This search aims to find the strain along [010] under uniaxial stress at which NiSi (Pmmn) attains a minimum optical phonon frequency of 187.0 cm⁻¹, to within 0.7 cm⁻¹, using PBEsol calculations in VASP. Because the runs could be performed only at -2.4, -1.2, 0, +1.2 and +2.4 %, the search for the wanted value is restricted to these settings.

We begin at +2.4 %, which yields 173.3 cm⁻¹. With the first run at a limit of the range and its value too low, the search could move in one direction only. It turned next to 0 %, and the result was 180.8 cm⁻¹.

A straight line through the last two runs reaches the target at about -2.0 %. The nearest available setting is -2.4 %, which gives 186.8 cm⁻¹. That is close enough to the target of 187.0 cm⁻¹, and the search is complete after three runs.